### Matching a target band gap within a set of crystals of three elements

Objective: one of 10 crystals of three elements with a band gap of 0.72 eV, to within 0.10 eV. Method: PBEsol in VASP, one candidate per run.

Earlier calculations give the volume per atom of each candidate:

\begin{tabular}{lr}
\hline
candidate & volume per atom (Å³) \\
\hline
Y2Ti2O7 (Fd-3m) & 11.5 \\
H8C2O (P1) & 8.9 \\
AlIn2N3 (Cmc2\_1) & 13.6 \\
MgAu2Se2 (I4/mmm) & 21.0 \\
AgInTe2 (I-42d) & 33.0 \\
Ga8Sb5P3 (I-4m2) & 25.2 \\
Sc3Al5N8 (Cm) & 11.7 \\
YScO3 (P6\_3/mmc) & 13.3 \\
SiGe2Sn (P-4m2) & 24.6 \\
ZnCd7S8 (P3m1) & 24.1 \\
\hline
\end{tabular}

Previous results for crystals of three elements establish a tendency for the band gap to be smaller where the volume per atom is larger. The search makes use of this.

The search starts with YScO3: 3.20 eV. This is above the target, so the next candidate has a larger volume per atom: SiGe2Sn, with a volume per atom of 24.6 Å³. It gives 0.00 eV. From a linear fit to the last two results, the target corresponds to a volume per atom near 22.1 Å³. MgAu2Se2, at 21.0 Å³, is calculated next: 0.00 eV. The last value lies below the target. Moving to a smaller volume per atom, AlIn2N3 (13.6 Å³) is calculated, and 0.95 eV is obtained. We find no crystal that meets the criterion. The expected volume per atom lies between 13.6 Å³ and 21.0 Å³, as inferred from the computed values and the rule used to select candidates. None of the candidates not yet computed has a volume per atom in that range. The closest computed value, 0.95 eV, belongs to AlIn2N3.